The question is which of 11 crystals of two elements has a density of 4.268 g/cm³, within 0.200 g/cm³. To answer it, the density is calculated with BLYP+D3(BJ) in the unnamed plane-wave code, one candidate after the other.

The candidates and their known values of the mean atomic mass are given below.

```
candidate   structure  mean atomic mass (u)
PbSe        rock salt                 143.1
ZrN         rock salt                  52.6
BaO2           I4/mmm                  56.4
GeAs             I4mm                  73.8
SiC            P6_3mc                  20.0
BiTe             R-3m                 168.3
InTe        rock salt                 121.2
Ti3Si           Fm-3m                  42.9
Ag3Au      Cu3Au type                 130.1
HgTe             Cmcm                 164.1
LiPb        CsCl type                 107.1
```

Within crystals of two elements, those with a higher mean atomic mass have mostly shown a higher density in earlier results, and this guides the search.

The first candidate is ZrN, and its density comes out as 7.354 g/cm³. This is too high, so a crystal with a lower mean atomic mass is tried next: SiC, whose mean atomic mass is 20.0 u. It gives 3.251 g/cm³. A linear estimate based on the last two results points to a mean atomic mass of about 28.1 u, and Ti3Si, the nearest remaining candidate at 42.9 u, yields 5.009 g/cm³. No match was found. The expected mean atomic mass lies between 20.0 u and 42.9 u, based on the results collected and on the rule that steered the search. None of the candidates not yet tried falls inside this interval. The one that came closest was Ti3Si, with 5.009 g/cm³.